### Picking one of the crystals of three elements by its effective hole mass

Out of 12 crystals of three elements, I wanted one whose effective hole mass came to 3.39 mₑ within 0.06 mₑ. I ran GLLB-SC calculations in GPAW 26.7.0, one candidate after another. The crystal structures had been relaxed with PBEsol before these calculations.

For each candidate, the minimum direct gap from earlier calculations is shown in the table.

<table>
<tr><th>candidate</th><th>structure</th><th>minimum direct gap (eV)</th></tr>
<tr><td>SiSnS4</td><td>I-4</td><td>3.900</td></tr>
<tr><td>Si5GeC6</td><td>Cm</td><td>2.735</td></tr>
<tr><td>MgCO3</td><td>R-3c</td><td>8.915</td></tr>
<tr><td>Mg2HgS3</td><td>P3m1</td><td>2.377</td></tr>
<tr><td>Mg3Te2S</td><td>I-4m2</td><td>4.197</td></tr>
<tr><td>GaAlN2</td><td>Pmn2_1</td><td>4.662</td></tr>
<tr><td>PbTiO3</td><td>Amm2</td><td>3.680</td></tr>
<tr><td>Ga5AsP4</td><td>Cm</td><td>2.615</td></tr>
<tr><td>TiSnS4</td><td>I-4</td><td>2.313</td></tr>
<tr><td>Hf3Si3N8</td><td>R3</td><td>4.922</td></tr>
<tr><td>Al2HgTe4</td><td>I-4</td><td>2.054</td></tr>
<tr><td>Pb2SeS</td><td>P3m1</td><td>2.125</td></tr>
</table>

I relied on a trend seen in earlier results for crystals of three elements: a larger minimum direct gap mostly came with a larger effective hole mass.

The search began with Ga5AsP4, for which I got 0.22 mₑ.

Since the value was too low, I went for MgCO3, with a larger minimum direct gap of 8.915 eV. It came out at 3.40 mₑ.

That matched the target of 3.39 mₑ within the tolerance, which made this crystal the answer.